This search runs through 12 crystals of space group Pmm2 one by one. It stops at a minimum direct gap of 2.5 eV, within 0.1 eV. All calculations use r2SCAN in the unnamed code.

Known values of the volume per atom, from earlier calculations, are as follows:

```
candidate,volume per atom (Å³)
BaSrHf2O6,14.27
Sc3InN4,13.72
Ba2ZrTiO6,13.99
Cd4SeS3,26.20
ZnCdTeSe,28.64
BaSrZrPbO6,14.96
ZrSn2Pb3O9,14.03
Ca2TiSnO6,12.51
Si7Sn,21.71
Zr2ZnPbS6,27.34
Al2In4AsP5,24.28
HgPbSeS,32.48
```

Earlier results cover crystals of space group Pmm2. In these, the minimum direct gap is mostly smaller where the volume per atom is larger. The search uses this as a guide.

The search starts with ZrSn2Pb3O9. The result is 2.7 eV. The result exceeds the target. So the search moves to a larger volume per atom, picking BaSrHf2O6 (14.27 Å³). The result is 4.5 eV. BaSrHf2O6 breaks the rule of thumb. Its result lies further from the target. So the volume per atom is not all that counts. With the value too high, the next candidate is Cd4SeS3, with a larger volume per atom (26.20 Å³). It yields 1.3 eV. Fitting a straight line to the last two points gives a volume per atom of about 21.73 Å³. Si7Sn, at 21.71 Å³, is the nearest match left. It yields 0.6 eV. The result for Si7Sn moved away from the target. This goes against the rule of thumb. The volume per atom alone does not decide the outcome. As the result falls short of the target, we turned to BaSrZrPbO6, whose volume per atom is smaller (14.96 Å³). The calculated value is 2.5 eV. BaSrZrPbO6 meets the target with 2.5 eV. The search took five runs.